# Setting biaxial strain in the (110) plane for a target volume per atom in ZrSnPb2O6 (P4mm)

Which biaxial strain in the (110) plane gives ZrSnPb2O6 (P4mm) a volume per atom of 14.26 Å³? The tolerance is 0.02 Å³. Runs with PET-MAD-S 1.6 in UPET 0.3.1 settle this. Only the settings -1, -0.5, 0, +0.5 and +1 % are available for runs.

A first calculation at 0 % yields 14.18 Å³. The result up to now is too low. The relevant fact is that stretching a crystal usually gives it more volume. This points toward +1 %. At +1 % the value is 14.35 Å³.

A straight line through the two latest points reaches the target at roughly +0.47 %. The setting +0.5 % comes closest. The run there gives 14.26 Å³. This value counts as a match for the target of 14.26 Å³. The search ends here.

Every run is listed in the table that follows. The rows keep the order in which the runs were made.

\begin{tabular}{lr}
\hline
strain (\%) & volume per atom (Å³) \\
\hline
0 & 14.18 \\
1 & 14.35 \\
0.5 & 14.26 \\
\hline
\end{tabular}